Searching crystals that contain magnesium for a target volume per atom

The search covers 10 crystals that contain magnesium. The goal is a volume per atom of 23.01 Å³, within 0.50 Å³. One by one, candidates get a PBE calculation in VASP. One property is known from the start: the mean atomic mass. The table lists it for every candidate.

```
candidate         mean atomic mass (u)
MgGe2 (P4/mmm)                      57
Mg2Zn3O (P6/mmm)                    43
Mg3TeSe2 (P-3m1)                    60
RbMg3Zn (Pm-3m)                     45
MgCdSe (Cmmm)                       72
MgS (P4_2/mbc)                      28
Mg3CdTe4 (P-3m1)                    87
MgH2 (rutile)                        9
MgS (R-3m)                          28
Mg2Ge3N (P-4m2)                     47
```

For crystals that contain magnesium, earlier results point one way. When the mean atomic mass is higher, the volume per atom is mostly larger too. That helps decide which candidate to try.

1. The first candidate is MgGe2. Its volume per atom comes out at 21.68 Å³.
2. That is too low. So the next crystal should have a higher mean atomic mass. We pick Mg3TeSe2, with 60 u. It gives 22.67 Å³.

So the search has found its crystal. It took two runs.